**Locating a required mean nearest-neighbour distance among crystals that contain indium**

Problem: 11 crystals that contain indium are candidates for a mean nearest-neighbour distance of 2.723 Å, within 0.030 Å. We calculate them one by one with PBE in GPAW. Known beforehand is the mean atomic mass of every candidate:

```
candidate           mean atomic mass (u)
InAgO (Cmme)                       79.56
In2SbP (C222)                      95.59
InI (rock salt)                   120.86
AlInAsP (P3m1)                     61.92
GaIn2P3 (P3m1)                     65.38
InAgO2 (R-3m)                      63.67
Al3In3P2N4 (P3m1)                  45.28
Nb2InC (P6_3/mmc)                  78.16
AlGa2InSb4 (P-4m2)                 96.04
AlInSe3 (P6_3/mmc)                 75.74
InBSb2 (Cm)                        92.29
```

Earlier results for crystals that contain indium show mean atomic mass and mean nearest-neighbour distance mostly rising together: a higher mean atomic mass, a larger mean nearest-neighbour distance. The next candidate is chosen accordingly.

We start with Al3In3P2N4: 2.131 Å. Too low, so the next pick has a higher mean atomic mass: AlInSe3, 75.74 u, giving 2.587 Å. Linear estimate from the last two results: a mean atomic mass of about 84.82 u. The closest remaining candidate is InAgO, at 79.56 u. It gives 2.163 Å. The result for InAgO moved away from the target, against the rule of thumb, so mean atomic mass is not all that counts. The search goes on. To bring the value up, we choose a higher mean atomic mass. InI has 120.86 u and gives 3.510 Å. By a straight line through the last two points, the target needs a mean atomic mass near 96.73 u. AlGa2InSb4, with 96.04 u, is closest among the rest and yields 2.718 Å. This is the one looked for. It agrees with 2.723 Å within the tolerance.